## Search among crystals that contain cadmium for a wanted band gap

One candidate at a time, the band gap is calculated with PBEsol in GPAW 26.7.0 until one of 13 crystals that contain cadmium gives 0.57 eV within 0.05 eV.

Candidates and their mean nearest-neighbour distance from prior calculations:

```
candidate            mean nearest-neighbour distance (Å)
Mg2ZnCdS3O (Pm)                                   2.1779
ZnCd4S5 (Cm)                                      2.4402
CdRuAs2 (R3m)                                     2.3982
BeCd2Te2Se (P3m1)                                 2.5670
Ga2CdSiAs4 (I-42m)                                2.4238
CdCuO2 (P4/mmm)                                   2.2352
CaCd2 (I4/mmm)                                    3.0690
Cd3PtTeSe3 (P4/mmm)                               2.7799
CdPbS2 (R-3m)                                     2.7733
LiCdAuSn (F-43m)                                  2.8979
Cd2Sn2Te3S (Pmmm)                                 2.9216
Mg2ZnCdSO3 (Pm)                                   2.0366
Zn3CdS4 (Pm)                                      2.3398
```

The choice of candidate relies on earlier results for crystals that contain cadmium, in which a larger mean nearest-neighbour distance mostly came with a smaller band gap.

First run on Cd3PtTeSe3: 0.00 eV. Being below the target, this result points to a crystal with a smaller mean nearest-neighbour distance. ZnCd4S5, whose mean nearest-neighbour distance is 2.4402 Å, gives 1.12 eV. From a linear estimate the target lies at a mean nearest-neighbour distance of about 2.6070 Å. BeCd2Te2Se, with 2.5670 Å, comes nearest of those left and gives 0.55 eV. This crystal is the one sought. Search complete.